**Selection of crystals of space group P4/nmm by shear modulus**

Which of 15 crystals of space group P4/nmm has a shear modulus of 97.91 GPa, within a tolerance of 5.00 GPa? To answer this, the shear modulus is computed for each candidate in turn with PET-OMAD-S in UPET 0.3.1. The volumes per atom of the candidates are known from previous calculations and are given below.

| candidate | volume per atom (Å³) |
|---|---|
| TaNbC2 | 10.99 |
| CsLiSe | 27.92 |
| ZrVN | 12.49 |
| CuIr | 12.88 |
| BaClF | 22.69 |
| KCdBi | 32.82 |
| TaNbN | 12.95 |
| BaBrF | 24.65 |
| TiAg | 16.51 |
| KMgBi | 32.91 |
| NaLiTe | 24.44 |
| BaIF | 27.99 |
| WO3 | 13.91 |
| AgMo | 16.18 |
| PbClF | 19.86 |

For crystals of space group P4/nmm, the shear modulus has been found in most cases to decrease as the volume per atom increases, which informs the selection of the next candidate.

1. The search begins with AgMo, for which the calculation gives 47.16 GPa.
2. This result is too low, so a crystal with a smaller volume per atom is taken next: ZrVN, whose volume per atom is 12.49 Å³. It gives 122.80 GPa.
3. According to a straight line through the two most recent results, the target corresponds to a volume per atom of about 13.70 Å³. The candidate closest to this value is WO3, with 13.91 Å³, and it produces 94.71 GPa.

The value lies within the tolerance of the target, and the crystal sought has been identified after three runs.